We wanted to find the biaxial strain in the (0001) plane at which the volume per atom of HfSiC2 (R3m) came to 13.750 Å³, within 0.020 Å³, and answered this with PET-OMat-S calculations in UPET. Runs could be carried out only at 0, +0.75, +1.5 and +2.25 %, so the search was restricted to these settings.

We began at 0 % and obtained 13.356 Å³. At this stage the value was too low. It is known that stretching a crystal usually gives it more volume. The search therefore continued with +0.75 %, and the result was 13.479 Å³.

From the last two runs, a linear estimate put the target at about +2.40 %. The nearest setting we could use was +2.25 %. It gave 13.759 Å³. With the result inside the tolerance around the target of 13.750 Å³, the search finished after three runs.

The following table summarises the runs in the order in which they were done.

```
strain (%)  volume per atom (Å³)
0                         13.356
0.75                      13.479
2.25                      13.759
```